This study searches for the pressure that brings the volume per atom of GeSn (zinc blende) to 26.343 Å³, to within 0.100 Å³, using PBEsol calculations in VASP. Only the settings 0, 1.5, 3, 4.5 and 6 GPa were available for the runs.

The search begins at 0 GPa, with a result of 28.812 Å³.

At this point the result is too high. It is known that pressure lowers the volume per atom. This points the search toward 1.5 GPa, where the value is 28.036 Å³.

From the last two runs, a linear estimate puts the target at about 4.8 GPa. The closest setting available is 4.5 GPa, and there the result is 26.797 Å³.

A linear estimate from the last two results places the target near 5.6 GPa, so the next run is at 6 GPa, the closest available setting. It yields 26.277 Å³.

This is within the tolerance of the target, so the search ends here.